### Selection from crystals of space group Cmc2_1 that contain oxygen by density

The search covers 11 crystals of space group Cmc2_1 that contain oxygen, with the aim of finding a density of 8.91 g/cm³ (tolerance 0.20 g/cm³). Candidates were calculated one after another with MACE-MPA-0+D3(BJ) in MACE 0.3.16. The mean atomic mass of each candidate, known beforehand, is listed below.

```
candidate  mean atomic mass (u)
Hf2GeN2O3                    63
TaBiO4                       76
HfSiO4                       45
Li2GeO3                      22
Zn2CdO3                      49
Al4CO4                       20
Y3GaO6                       43
H2O                           6
ScHO2                        19
Si2N2O                       20
MgZnCdO3                     42
```

Earlier results for crystals of space group Cmc2_1 that contain oxygen show that those with a higher mean atomic mass mostly have a higher density. This trend guided the choice of candidates.

The search starts with H2O, which gives 1.04 g/cm³.

This is below the target, so a crystal with a higher mean atomic mass was chosen next: Hf2GeN2O3, whose mean atomic mass is 63 u. It gives 7.96 g/cm³.

A straight line through the last two points reaches the target at a mean atomic mass of about 71 u. Among the candidates not yet calculated, TaBiO4 (76 u) is closest and yields 9.02 g/cm³.

This crystal meets the criterion, and the search stops here.